Bismuth-doped crystals: selection of a candidate by change in volume per atom

Which of 10 bismuth-doped crystals has a change in volume per atom of 1.25 %, to within 0.20 %? To answer this, candidates are calculated one after another with MACE-MPA-0 in MACE 0.3.16.

The candidates and their distance to the site's neighbours, as known from earlier calculations, are given in the table below.

| candidate | crystal structure | defect | mean distance to neighbours (Å) |
|---|---|---|---|
| Re2PbO6 | R-3m | Bi-doped, cell of 27 atoms | 2.302 |
| Si2Ge2SnC | P3m1 | Bi-doped, −2% biaxial strain in the (0001) plane, cell of 24 atoms | 2.612 |
| Cd4TeSe3 | P4/mmm | Bi-doped, cell of 32 atoms | 2.996 |
| SnPbSe2 | R-3m | Bi-doped, cell of 28 atoms | 3.005 |
| Mg2As2O7 | C2/m | Bi-doped, cell of 33 atoms | 2.026 |
| SiO2 | C2/c | Bi-doped, cell of 24 atoms | 2.140 |
| Cd2SeS | R3m | Bi-doped, −3% biaxial strain in the (0001) plane, cell of 28 atoms | 2.814 |
| PbTiO3 | P4mm | Bi-doped, cell of 30 atoms | 2.288 |
| TiZn2O4 | P4_322 | Bi-doped, cell of 28 atoms | 2.250 |
| PdTe | NiAs type | Bi-doped, cell of 32 atoms | 2.900 |

Since earlier results for bismuth-doped crystals show a smaller change in volume per atom mostly where the distance to the site's neighbours is larger, the candidates are chosen with this in view.

1. For Bi-doped TiZn2O4, the first candidate, the change in volume per atom comes out as 4.38 %.
2. As the result exceeds the target, the next candidate should have a larger distance to the site's neighbours. Bi-doped PdTe, at 2.900 Å, is chosen and yields 0.09 %.
3. According to a linear estimate based on the last two results, the target corresponds to a distance to the site's neighbours of about 2.724 Å. Bi-doped Cd2SeS, at 2.814 Å, is the closest candidate remaining and gives 2.23 %.

The screening stops here without a result. Taken together, the computed values and the selection rule indicate a distance to the site's neighbours between 2.814 Å and 2.900 Å for the wanted crystal, and none of the candidates still untried lies in that range. The value closest to the target of 1.25 % was 2.23 %, obtained for Bi-doped Cd2SeS.